Calculations with PBEsol in VASP are used to find at which biaxial strain in the (001) plane the volume per atom of HfTiPb2O6 (I4/m) equals 12.602 Å³, within 0.030 Å³. Calculations are available only at -1.6, -0.8, 0, +0.8 and +1.6 %.

The calculation at +1.6 %, the first in the series, gives 13.097 Å³. The value found up to this point is too high. Stretching a crystal usually gives it more volume, so the search moves to +0.8 %, where the result is 12.963 Å³. A straight line through the last two runs reaches the target at about −1.36 %. The nearest available setting is −1.6 %, which gives 12.590 Å³. This meets the target of 12.602 Å³ within the tolerance, which ends the search.

The following table gives every run mentioned above, listed in the order they were made.

```
strain (%)  volume per atom (Å³)
1.6                       13.097
0.8                       12.963
−1.6                      12.590
```